### Matching a target density of states near the Fermi level within crystals that contain cobalt

A density of states near the Fermi level of 1.13 states/eV per atom, within 0.03 states/eV per atom, is sought among 11 crystals that contain cobalt. The density of states near the Fermi level of each candidate is obtained separately from a PBEsol calculation in SIESTA. Atomic positions and cells were taken from a prior relaxation with LDA. What is known beforehand is the mean atomic mass of each candidate, as given below.

```json
[
  {"candidate": "Co5Pd2Pt", "structure": "P3m1", "mean atomic mass (u)": 88},
  {"candidate": "CoAg", "structure": "WC type", "mean atomic mass (u)": 83},
  {"candidate": "FeCo5Pd2", "structure": "P3m1", "mean atomic mass (u)": 70},
  {"candidate": "YV2CoH6", "structure": "Amm2", "mean atomic mass (u)": 26},
  {"candidate": "Co3Pd4", "structure": "C2/m", "mean atomic mass (u)": 86},
  {"candidate": "CoRh", "structure": "Cmmm", "mean atomic mass (u)": 81},
  {"candidate": "FeCoPb2O6", "structure": "Fm-3m", "mean atomic mass (u)": 63},
  {"candidate": "CoNi3Si3Ge", "structure": "Pm", "mean atomic mass (u)": 49},
  {"candidate": "Al6CoCu", "structure": "P-6m2", "mean atomic mass (u)": 36},
  {"candidate": "Fe3CoNiPd", "structure": "Amm2", "mean atomic mass (u)": 65},
  {"candidate": "Fe3Co2Pd2", "structure": "R3m", "mean atomic mass (u)": 71}
]
```

Earlier results for crystals that contain cobalt point to a tendency for the density of states near the Fermi level to be higher when the mean atomic mass is higher, and the search makes use of this.

The crystal CoRh comes first, and its density of states near the Fermi level turns out to be 1.65 states/eV per atom. That is too high, so a crystal with a lower mean atomic mass is chosen next: CoNi3Si3Ge, whose mean atomic mass is 49 u. It gives 0.27 states/eV per atom. By a linear estimate from the last two results, the target corresponds to a mean atomic mass near 69 u. The closest remaining candidate is FeCo5Pd2 (70 u), which yields 0.89 states/eV per atom. Since the result lies below the target, the next candidate should have a higher mean atomic mass. The crystal Fe3Co2Pd2, with 71 u, gives 1.13 states/eV per atom. This result lies within the tolerance, and the crystal is the one sought.